**Finding the strain along [0001] under uniaxial stress that gives Si3Ge (P3m1) a target mean nearest-neighbour distance**

At which strain along [0001] under uniaxial stress does the mean nearest-neighbour distance of Si3Ge (P3m1) reach 2.3832 Å, within 0.0010 Å? Answered by PBE calculations in CP2K 2026.2. Runs are possible only at -1.6, -0.8, 0, +0.8 and +1.6 %.

First run at +1.6 %: 2.3927 Å. Because stretching a crystal usually moves its atoms apart and the current value is too high, +0.8 % is tried next. It gives 2.3880 Å. A straight line through the last two results points to about -0.02 %. 0 % is the nearest setting and gives 2.3827 Å. This is within tolerance, and the search ends after three runs.